### Finding the shear strain between [001] and [010] that gives Ga8As7P (Cm) the wanted mean nearest-neighbour distance

We need the shear strain between [001] and [010] that brings the mean nearest-neighbour distance of Ga8As7P (Cm) to 2.465 Å, within 0.001 Å. Runs are made with GFN1-xTB in tblite. The run grid is fixed at 0, +1.8, +3.6 and +5.4 %. Points between these settings cannot be run.

Run 1 at 0 % gives 2.483 Å. Run one was made at an extreme setting and came out too high. That leaves settings on one side only. +3.6 % is next, with a result of 2.472 Å. By a straight line through the last two results, the target lies at about +5.9 %. Closest setting: +5.4 %. It gives 2.465 Å. That meets the target of 2.465 Å within the tolerance. No further runs are needed.